At which biaxial strain in the (001) plane does the volume per atom of LiZnFe2As2 (Pmma) come to 14.135 Å³ within 0.030 Å³? This was determined from a series of PBEsol calculations performed with GPAW 26.7.0. Runs are available at -1, 0, +1 and +2 % and at no other settings.

The initial setting of 0 % results in 13.945 Å³. The value obtained so far is too low. Since stretching a crystal usually gives it more volume, the next run was made at +2 %, which gives 14.304 Å³.

The last two values, joined by a straight line, point to about +1.1 %. Since +1 % is the closest available setting, it was used next and gives 14.121 Å³. As this falls within the tolerance, the search stops, having taken three runs in total.